## Finding the pressure that gives NaTi2BiO6 (P4mm) a set volume per atom

At which pressure does NaTi2BiO6 (P4mm) reach a volume per atom of 11.04 Å³, within 0.03 Å³? LDA calculations in VASP 6.6.1 answer this. The available settings are 0, 2, 4 and 8 GPa, and no others.

At 0 GPa: 11.69 Å³. Value too high. Since pressure lowers the volume per atom, next: 4 GPa, giving 11.32 Å³. A linear estimate puts the target at about 7.0 GPa, so 8 GPa is next and gives 11.05 Å³. The result is close enough to 11.04 Å³, so the search is complete after three runs.

The runs are listed below in the order in which they were made.

| pressure (GPa) | volume per atom (Å³) |
|---|---|
| 0 | 11.69 |
| 4 | 11.32 |
| 8 | 11.05 |